Our goal here: a density of 4.53 g/cm³ for KNbO3 (R3m), within 0.01 g/cm³, by choosing the right biaxial strain in the (0001) plane. All runs are done with PBEsol in VASP 6.6.1. The settings we are able to run are -2, -1, 0, +1 and +2 %, and no others.

Starting at -1 %, we obtain 4.72 g/cm³. The result so far is too high. Since stretching a crystal usually lowers its density, the next run uses +1 %, which gives 4.59 g/cm³. Drawing a straight line through the last two results, the target lies near +1.9 %. The nearest available setting, +2 %, gives 4.53 g/cm³. That falls within the tolerance, so the search is finished.